Locating a target elastic constant C12 within crystals that contain indium

The search concerns which of 15 crystals that contain indium has an elastic constant C12 of 51 GPa to within 3 GPa. Candidates are evaluated one by one using PET-OMAD-S in UPET.

The following table lists the candidates together with their mean nearest-neighbour distance, taken from earlier calculations.

```
candidate              mean nearest-neighbour distance (Å)
VInHg2As4 (I-4)                                       2.46
Sc3In2N5 (I4/mmm)                                     2.23
HfInAu (half-Heusler)                                 2.77
Cs2InTlCl6 (P4/mmm)                                   2.86
Ba2InPO6 (P4/mmm)                                     2.05
In2BSb3 (I-4m2)                                       2.59
In2BP3 (P3m1)                                         2.26
Al2InP2N (P3m1)                                       2.17
InCuPd2 (P-6m2)                                       2.62
In8As4PN3 (R3m)                                       2.34
GaIn5As6 (P31m)                                       2.56
SrMg2InSn (I4mm)                                      2.99
KIn6Cu4 (P-6m2)                                       2.74
YIn4N5 (I4/m)                                         2.28
Al2GaInN4 (P-42m)                                     1.95
```

Among crystals that contain indium, a lower elastic constant C12 has mostly been found together with a larger mean nearest-neighbour distance in earlier work. The selection is guided accordingly. Al2InP2N is calculated first and gives 61 GPa. The value exceeds the target, so a candidate with a larger mean nearest-neighbour distance is chosen. For In2BP3 (2.26 Å), 53 GPa is obtained. With this value, the target of 51 GPa is reached, and this crystal was taken as the answer after two runs.